For Cd3Te2Se (Imm2), we look for the biaxial strain in the (010) plane giving an in-plane stress of -1.0 GPa, accepting results within 0.1 GPa. The calculations use WC in SIESTA. The workflow supports runs at the following settings only: -1.5, -0.75, +0.75 and +1.5 %.

A first calculation at +1.5 % returns 1.0 GPa. At this point the result is too high. It is known that more stretching needs more tensile stress, so the search moves to -0.75 %, obtaining -0.5 GPa. Drawing a straight line through the two most recent points suggests about -1.50 %. The closest setting that can be used is -1.5 %, yielding -1.0 GPa. As this falls within the tolerance, the search is complete after three runs.

A complete list of the runs, in chronological order, is given below.

| strain (%) | in-plane stress (GPa) |
|---|---|
| 1.5 | 1.0 |
| -0.75 | -0.5 |
| -1.5 | -1.0 |